Using Tersoff in LAMMPS, I searched for the biaxial strain in the (001) plane at which SiC (zinc blende) has a maximum zone-centre phonon frequency without LO shift of 973.8 cm⁻¹, within 0.9 cm⁻¹. Settings other than 0, +1, +2 and +3 % could not be run, so only those values are covered.

A first run at +1 % yields 968.5 cm⁻¹.

That is too low, and one run doesn't show which way to go, so the second run is at +3 %. It gives 955.8 cm⁻¹.

Drawing a straight line through the last two points puts the target near +0.2 %. At 0 %, the closest setting available, the result is 973.7 cm⁻¹.

With that, the target is met within tolerance and no further runs are needed.